At which thickness of a film with (11-20) faces does the ionisation energy of GaInAs2 (P3m1) reach 5.14 eV, within 0.02 eV? Calculations with PBEsol in CP2K answer this. Structures were relaxed beforehand with r2SCAN. Calculations can be run at 4.1, 6.2, 8.3 and 10.4 Å only.

The first run, at 4.1 Å, gives 5.47 eV.

Run one, at the limit of the range, gave too high a value, which leaves the settings on one side. Of these, 8.3 Å is next and yields 5.13 eV.

That is close enough to the target, so the search stops here.